### Adjusting strain along [100] under uniaxial stress to reach a target transverse strain in CaRuO3 (Pnma)

To find the strain along [100] under uniaxial stress that gives CaRuO3 (Pnma) a transverse strain of 0.4 % (within 0.1 %), we ran a series of PBEsol calculations in the unnamed code. Keep in mind that the calculations are available at -1.6, -0.8, +0.8 and +1.6 % and at no other settings.

At -1.6 %, the result is 0.7 %. The current value is too high, and a crystal that is stretched in one direction usually shrinks across it. This points to +0.8 % as the next setting. The run gives -0.3 %. From a linear estimate through the last two points, the target should be reached at roughly -0.88 %. Running at the nearest setting, -0.8 %, gives 0.3 %. That meets the target: at -0.8 % the value is 0.3 %.